The aim is to find, among 13 crystals that contain aluminium, one with an effective hole mass of 0.434 mₑ (tolerance 0.080 mₑ). Candidates are calculated one by one using PBEsol in CP2K 2026.2. Before these calculations, all geometries had been optimised using r2SCAN.

Earlier calculations give the following values of band gap for the candidates:

\begin{tabular}{lrr}
\hline
candidate & structure & band gap (eV) \\
\hline
AlGa2In2P5 & Cm & 1.22 \\
Y3Ta2Al3O14 & C2 & 3.50 \\
Lu2ScAlO6 & C2/m & 3.79 \\
AlAuSeS & I2\_12\_12\_1 & 0.72 \\
Y2Sc3Al2InN8 & Pmm2 & 0.57 \\
BaHfAl2O6 & I-42m & 3.42 \\
NbAlO4 & I-4m2 & 1.67 \\
ScAlO3 & R3m & 3.94 \\
LaTiAlPbO6 & F-43m & 2.51 \\
BaZrAl2O6 & R32 & 3.07 \\
AlIn3B2N6 & Cm & 0.73 \\
AlAgSeS & I2\_12\_12\_1 & 1.42 \\
Al5GaN6 & Amm2 & 2.84 \\
\hline
\end{tabular}

For crystals that contain aluminium, earlier results link a larger band gap to a larger effective hole mass in most cases, so candidates were chosen with this in mind.

Y3Ta2Al3O14 is calculated first and gives 2.399 mₑ.

Too high. Moving to a smaller band gap, the search takes Y2Sc3Al2InN8, at 0.57 eV, which returns 0.421 mₑ.

This crystal is therefore the one sought, and the search ends here.